Among 9 crystals that contain manganese, the one with a volume per atom of 13.729 Å³, within 0.200 Å³, was sought by calculating one candidate after another with MACE-MPA-0 in MACE 0.3.16.

Known values of the mean atomic mass for all candidates are collected in the following table.

```json
[
  {"candidate": "MnNiPt", "structure": "P3m1", "mean atomic mass (u)": 103},
  {"candidate": "MnNi5", "structure": "Cmmm", "mean atomic mass (u)": 58},
  {"candidate": "Mn2Au3Rh3", "structure": "P-4m2", "mean atomic mass (u)": 126},
  {"candidate": "MnFe3Pd2Pt2", "structure": "Pmmm", "mean atomic mass (u)": 103},
  {"candidate": "MnFe2PtB4", "structure": "Pm", "mean atomic mass (u)": 51},
  {"candidate": "Li2MnCr3O8", "structure": "P6_3mc", "mean atomic mass (u)": 25},
  {"candidate": "TaMnAlCo", "structure": "F-43m", "mean atomic mass (u)": 80},
  {"candidate": "MnPtTe2", "structure": "P-3m1", "mean atomic mass (u)": 126},
  {"candidate": "VMnAlC", "structure": "P-6m2", "mean atomic mass (u)": 36}
]
```

Earlier results for crystals that contain manganese show that those with a higher mean atomic mass mostly have a larger volume per atom, and this guided the choice of candidates.

Starting with MnFe2PtB4, the calculation yields 8.630 Å³. Being too low, the result leads to MnNiPt, a candidate with a higher mean atomic mass of 103 u. Its calculation gives 13.777 Å³. This crystal meets the target within the tolerance and ends the search.